We seek the strain along [001] under uniaxial stress at which Ta2O5 (Cmmm) has a volume per atom of 14.112 Å³, within 0.040 Å³. The calculations use PET-OMat-S+D3(BJ) in UPET. The search is limited to the settings 0, +1.5, +3 and +4.5 %.

We start at +3 %. The result is 14.372 Å³. The value so far is too high. We know that stretching a crystal usually gives it more volume. The next setting is therefore 0 %. It gives 13.997 Å³.

Draw a straight line through the last two points. It meets the target near +0.9 %. At +1.5 %, the closest setting, we get 14.184 Å³. No available setting meets the target of 14.112 Å³. It falls between the results for 0 % and +1.5 %. These two settings are neighbours. Neither is close enough. The nearer one is +1.5 % at 14.184 Å³. Linear interpolation puts the target near +0.9 %.